We have 8 crystals of the Cu3Au type. We look for one with a Debye temperature of 288.8 K, within 6.0 K. Each candidate is calculated separately with optB88-vdW, using SIESTA 5.4.2. The table lists the known mean atomic mass of each candidate.

| candidate | mean atomic mass (u) |
|---|---|
| TiZn3 | 61 |
| Pt3Pb | 198 |
| Al3Co | 35 |
| TiPd3 | 92 |
| TiPt3 | 158 |
| Al3Rh | 46 |
| CoPt3 | 161 |
| Pt3Sn | 176 |

To choose, we look at earlier results for crystals of the Cu3Au type. There, a lower Debye temperature mostly goes with a higher mean atomic mass.

The first candidate is TiPd3. Its Debye temperature comes out as 394.2 K. The result lies above the target. So we turn to CoPt3, which has a higher mean atomic mass of 161 u. Its value is 288.6 K. This crystal meets the target of 288.8 K. We stop after two runs.